Selection by ionisation energy among films with (11-20) faces

The search concerns which of 13 films with (11-20) faces has an ionisation energy of 6.067 eV to within 0.100 eV. Candidates are evaluated one by one using HSE06@PBE in GPAW 26.7.0. Structural relaxation was performed separately, using PBE, before the properties were computed.

Below, the candidates are given with the band gap known from earlier calculations.

| candidate | crystal structure | film | band gap (eV) |
|---|---|---|---|
| ZnCd2Te3(11-20) | P3m1 | 6.9 Å | 2.20 |
| AlGaO3(11-20) | R-3 | 7.4 Å | 3.90 |
| Ca2ClF3(11-20) | R3m | 7.8 Å | 6.50 |
| Al2AsP(11-20) | P3m1 | 9.9 Å | 2.35 |
| MgZnTe2(11-20) | P3m1 | 6.7 Å | 3.08 |
| AgSbTeSe(11-20) | P3m1 | 6.4 Å | 0.75 |
| LiAlO2(11-20) | R-3m | 8.5 Å | 5.18 |
| CaCN2(11-20) | R-3m | 5.6 Å | 3.50 |
| AlBN2(11-20) | R3m | 7.2 Å | 3.38 |
| Mg2AsI(11-20) | R3m | 11.2 Å | 1.93 |
| CdHgS2(11-20) | P3m1 | 6.3 Å | 2.47 |
| AlInAs2(11-20) | R3m | 8.4 Å | 1.80 |
| Cd2SeS(11-20) | R3m | 6.4 Å | 2.38 |

Candidates are selected on the basis that, for films with (11-20) faces, earlier results mostly link a larger band gap with a higher ionisation energy.

1. Mg2AsI(11-20) is calculated first and gives 5.402 eV.
2. Since this result is too low, a crystal with a larger band gap is selected next: MgZnTe2(11-20), with 3.08 eV, which gives 6.123 eV.

With this value, the target of 6.067 eV is reached, and this crystal was taken as the answer after two runs.